The task is to find, among 12 oxygen-doped crystals that contain nitrogen, a crystal whose maximum gap near the Fermi level lies within 0.1 eV of 3.0 eV. Candidates are calculated one after the other with LDA in VASP. Values of the distance to the site's neighbours for all candidates come from earlier calculations and are shown here.

| candidate | crystal structure | defect | mean distance to neighbours (Å) |
|---|---|---|---|
| ZnGeN2 | R3m | O-doped, cell of 28 atoms | 2.064 |
| ScAlInN3 | P3m1 | O-doped, cell of 24 atoms | 2.203 |
| Ga2InN3 | P3m1 | O-doped, cell of 24 atoms | 2.087 |
| Si3N4 | P6_3/m | O-doped, cell of 28 atoms | 1.792 |
| Si9Ge3N16 | P1 | O-doped, cell of 28 atoms | 1.814 |
| BN | wurtzite | O-doped, cell of 36 atoms | 1.652 |
| AlGaB2N4 | P3m1 | O-doped, cell of 32 atoms | 1.429 |
| MgGeN2 | Pna2_1 | O-doped, cell of 32 atoms | 2.003 |
| Mg2SiGeN4 | Pc | O-doped, cell of 32 atoms | 2.025 |
| Mg2SiSnN4 | I-4 | O-doped, cell of 32 atoms | 1.707 |
| GaInN2 | P3m1 | O-doped, +0.75% biaxial strain in the (0001) plane, cell of 36 atoms | 2.106 |
| GaAl3N4 | P3m1 | O-doped, cell of 32 atoms | 1.945 |

Since earlier results for oxygen-doped crystals that contain nitrogen show that those with a larger distance to the site's neighbours mostly have a smaller maximum gap near the Fermi level, the distance to the site's neighbours of each candidate offered a guide to where its maximum gap near the Fermi level would lie. The search starts with O-doped Mg2SiGeN4, which gives a maximum gap near the Fermi level of 2.4 eV. The result lies below the target. The next candidate therefore has a smaller distance to the site's neighbours: O-doped GaAl3N4, at 1.945 Å, which gives 3.0 eV. This is the crystal sought, since its result meets the target of 3.0 eV.